Finding the biaxial strain in the (0001) plane at which MoP (WC type) reaches a given strain normal to the plane

To find the biaxial strain in the (0001) plane that gives MoP (WC type) a strain normal to the plane of -0.6 % within 0.1 %, I ran PBEsol calculations in VASP. The available settings for runs are -2, -1, +1 and +2 %, and no others.

Run one, at -1 %: 0.7 %. The value so far is too high. Since a crystal that is stretched in a plane usually gets thinner across it, the next run was +2 %, which gave -1.2 %. The last two runs give a linear estimate of about +1.1 %. The next run is at +1 %, the nearest setting, and gives -0.6 %. This meets the target of -0.6 % within the tolerance, and the search stops after three runs.